# Setting the volume per atom of P3N5 (Imm2) by biaxial strain in the (001) plane

For P3N5 (Imm2), the biaxial strain in the (001) plane is sought that brings the volume per atom to 9.247 Å³, within 0.040 Å³, using PBEsol+D3(BJ) calculations in SIESTA. Calculations are available only at -2.4, -1.2, 0, +1.2 and +2.4 %.

The search starts at +2.4 %, which gives 9.432 Å³. So far the result is too high. Because stretching a crystal usually gives it more volume, the search moves to 0 %. The result there is 9.066 Å³. Drawing a straight line through the last two points puts the target near +1.2 %. At +1.2 %, the nearest available setting, the value is 9.248 Å³. This matches the target within the tolerance. The search ends here, after three runs.